We're looking among 15 crystals that contain tantalum for one with a formation energy of −0.5844 eV/atom, to within 0.1000 eV/atom. We work through them one by one, using PBEsol in VASP.

For each candidate, the mean nearest-neighbour distance is already known from earlier calculations, as shown in the table.

| candidate | structure | mean nearest-neighbour distance (Å) |
|---|---|---|
| Zr4TaC5 | I4/mmm | 2.273 |
| Ba3Sr2Ta2Nb2O15 | P3m1 | 2.077 |
| TaW2Si6 | C2/m | 2.622 |
| TaGe3 | I4/mmm | 2.722 |
| HfTa2WC4 | R3m | 2.215 |
| TaAlCoRu | Pmmm | 2.597 |
| TiTaAl4 | Amm2 | 2.708 |
| HfTa2VO8 | C222 | 1.999 |
| TaW6Mo | P2/m | 2.720 |
| ScTaP2 | P-3m1 | 2.527 |
| TaNb4N5 | Amm2 | 2.212 |
| TaNbCo4 | F-43m | 2.479 |
| Ta3NbO8 | C2/m | 2.010 |
| TaAl3Ru2 | P4mm | 2.573 |
| BaTa3O6 | R3m | 2.117 |

Looking at earlier results for crystals that contain tantalum, we see that a larger mean nearest-neighbour distance usually comes with a higher formation energy. That tells us where to look.

1. The first candidate is HfTa2VO8, which gives −2.8942 eV/atom.
2. This is too low. A crystal with a larger mean nearest-neighbour distance is next. This is TaAl3Ru2, with a mean nearest-neighbour distance of 2.573 Å. It gives −0.5350 eV/atom.

So this is the crystal we were looking for.